Finding the pressure that sets the volume per atom of Ca2GeO4 (I4/mmm)

At which pressure does the volume per atom of Ca2GeO4 (I4/mmm) reach 10.65 Å³, within 0.05 Å³? Calculations with PBEsol in the unnamed plane-wave code answer this. The available settings are 0, 5, 10 and 15 GPa, and no others.

First run: 0 GPa. Result: 11.61 Å³.

The result is too high. Recall that pressure lowers the volume per atom. We therefore try 10 GPa and get 10.95 Å³.

From the last two runs, a straight line puts the target at about 14.5 GPa. The nearest setting is 15 GPa. There we get 10.68 Å³.

This is within the tolerance. The search ends.

Here are all the runs, in the order in which they were made.

```
pressure (GPa)	volume per atom (Å³)
0	11.61
10	10.95
15	10.68
```